Goal: find the biaxial strain in the (11-20) plane that brings the density of TaNbVN3 (P-6) to 9.08 g/cm³ within 0.02 g/cm³, using PET-OMat-S calculations in UPET 0.3.1. For this check, calculations are possible at 0, +1, +2 and +3 % only, and I cannot add intermediate settings.

A first calculation at 0 % yields 9.31 g/cm³. It is known that stretching a crystal usually lowers its density. The value I have is too high, so I stepped to +2 % on the appropriate side and obtained 9.09 g/cm³. This is close enough to the target of 9.08 g/cm³, and the search ends after two runs.